Which strain along [0001] under uniaxial stress brings GaInO3 (R32) to the target minimum direct gap?

We want the strain along [0001] under uniaxial stress that brings the minimum direct gap of GaInO3 (R32) to 3.41 eV, allowing 0.01 eV either way. Calculations with HSE06@PBE in GPAW settle this. All calculations start from structures relaxed with r2SCAN. The settings we can compute are limited to -1.5, -0.75, 0, +0.75 and +1.5 %.

Our first run is at 0 % and gives 3.37 eV. That is too low, and one run does not tell us which way to go, so we try a second run at +1.5 %. It gives 3.29 eV. Following a straight line through the last two runs, the target falls at about -0.75 %. So the next run is at -0.75 %, the nearest available setting, giving 3.41 eV. This is close enough to the target of 3.41 eV, and the search ends after three runs.